Using VASP 6.6.1 with PBEsol, we determine the biaxial strain in the (001) plane at which the density of states near the Fermi level of Ti7NiSi8 (Pm) comes to 0.557 states/eV per atom, allowing a tolerance of 0.004 states/eV per atom. Runs are limited to -2.4, -1.2, 0, +1.2 and +2.4 %, and no intermediate settings are available.

The initial calculation at 0 % yields 0.582 states/eV per atom. This is too high, and a single run does not show which way to go, so a second run is made at +1.2 %. It gives 0.607 states/eV per atom.

Drawing a straight line through the two most recent points gives about -1.2 % for the target. The closest setting we can use is -1.2 %, and it yields 0.557 states/eV per atom. The target value is thus reached within the tolerance, and the search ends at this point.